Problem: at which share of Se replaced by S does the lattice parameter a of SrSe (rock salt) reach 6.045 Å, within 0.010 Å? We answer this with r2SCAN calculations in GPAW. Calculations are available only at the following settings: 0, 50, 75 and 100 %.

We begin at 75 % and obtain 6.105 Å.

So far the value is above the target. A second point at 0 % gives 6.273 Å.

Reversing direction to 100 % gives 6.045 Å.

This is within the tolerance, so the search ends.